Of 12 films with (010) faces, we looked for one with an ionisation energy of 6.013 eV to within 0.070 eV, calculating the ionisation energy with r2SCAN in VASP for one candidate at a time. Earlier calculations had given the mean nearest-neighbour distance for every candidate, as listed below.

| candidate | crystal structure | film | mean nearest-neighbour distance (Å) |
|---|---|---|---|
| ScInN2(010) | Pmc2_1 | 12.2 Å | 2.085 |
| HfGeO4(010) | Cmmm | 6.6 Å | 1.898 |
| BaSnS2(010) | P2_1/c | 18.1 Å | 2.699 |
| Ge2SnN4(010) | P2_1/m | 8.0 Å | 1.836 |
| GeSnTe2(010) | Cm | 6.4 Å | 2.750 |
| Al3Ga3Sb2As3P(010) | Cm | 12.3 Å | 2.445 |
| Ta2O5(010) | Pmmn | 13.0 Å | 1.921 |
| TaTlS3(010) | Pnma | 3.5 Å | 2.400 |
| BeCd4Te3Se2(010) | Cm | 8.7 Å | 2.534 |
| Ga4InP5(010) | Cm | 5.8 Å | 2.352 |
| SiO2(010) | Cc | 8.7 Å | 1.569 |
| Ge2SiN4(010) | P2_1/m | 7.6 Å | 1.735 |

In earlier results for films with (010) faces, the ionisation energy was mostly lower when the mean nearest-neighbour distance was larger. The candidates were chosen with this in mind.

First, ScInN2(010) was calculated and gave 5.332 eV. Since the result was too low, we chose Ge2SnN4(010), with a smaller mean nearest-neighbour distance of 1.836 Å. It gave 5.976 eV. It met the target of 6.013 eV, so no further crystals were examined.